The question is at which thickness of a film with (0001) faces the surface energy of Nb3Te4 (P6_3/m) reaches 0.78 J/m², within 0.01 J/m². I answered it with PBE calculations in Quantum ESPRESSO. The choice is limited to 3.6, 5.5, 7.3 and 9.1 Å, so any answer has to be one of those.

At 9.1 Å the result is 0.81 J/m². Too high on the first try, and that try was already at one end of the range. So the remaining candidates all lie on one side, and the next run uses 7.3 Å, giving 0.78 J/m². That is within the tolerance, so the search stops here.